The volume per atom of AlCdAsSe (R3m) was to be brought to 25.45 Å³, within 0.01 Å³, by choice of the share of Al replaced by Ga. The runs used r2SCAN in VASP. No runs were possible between or beyond the listed settings, which were 0, 33.3, 66.7 and 100 %.

The run at 100 % came first and gave 25.52 Å³.

With the first run already at the end of the available settings and its result too high, only one side was left to search. The run at 33.3 % followed and gave 25.44 Å³.

With this the target was reached within the tolerance. The search took two runs in total.